### A search among crystals of space group C2/m for a chosen mean nearest-neighbour distance

Among 14 crystals of space group C2/m, we look for a mean nearest-neighbour distance of 2.1105 Å, within 0.0300 Å. Calculations with MACE-MPA-0 in MACE 0.3.16 test the candidates one after another.

Each candidate comes with a known mean atomic mass:

```json
[
  {"candidate": "Ta4Ru2N3", "mean atomic mass (u)": 107.6},
  {"candidate": "Mn4CdO8", "mean atomic mass (u)": 35.4},
  {"candidate": "Zr2TiTaO8", "mean atomic mass (u)": 44.9},
  {"candidate": "Ta2Co3IrRu2", "mean atomic mass (u)": 116.6},
  {"candidate": "LuGaAg2O4", "mean atomic mass (u)": 65.6},
  {"candidate": "Sr2TaAlO6", "mean atomic mass (u)": 47.9},
  {"candidate": "Ge4Te2SeS", "mean atomic mass (u)": 82.1},
  {"candidate": "Zr4Hf2C3N3", "mean atomic mass (u)": 66.7},
  {"candidate": "Cu5PtSn6", "mean atomic mass (u)": 102.1},
  {"candidate": "Mg2ZnC3N6", "mean atomic mass (u)": 19.5},
  {"candidate": "FeNi4", "mean atomic mass (u)": 58.1},
  {"candidate": "BaHfAg2O4", "mean atomic mass (u)": 74.4},
  {"candidate": "YSc5N6", "mean atomic mass (u)": 33.1},
  {"candidate": "HfTa", "mean atomic mass (u)": 179.7}
]
```

We can use a trend here. Earlier results for crystals of space group C2/m show that the mean nearest-neighbour distance is mostly larger where the mean atomic mass is higher. This points to the next candidate.

The first candidate is FeNi4. Its mean nearest-neighbour distance comes out at 2.4928 Å. Above target, so the search turns to a lower mean atomic mass. Mg2ZnC3N6 has 19.5 u and gives 1.4846 Å. A straight line through the last two results puts the target at a mean atomic mass of about 43.5 u. Of those left, Zr2TiTaO8 comes nearest, at 44.9 u. It gives 2.0254 Å. The linear estimate is a mean atomic mass of about 48.9 u. Nearest among the rest is Sr2TaAlO6, with 47.9 u. Its result is 2.1053 Å. The result matches 2.1105 Å within the tolerance. The search among the crystals stops here.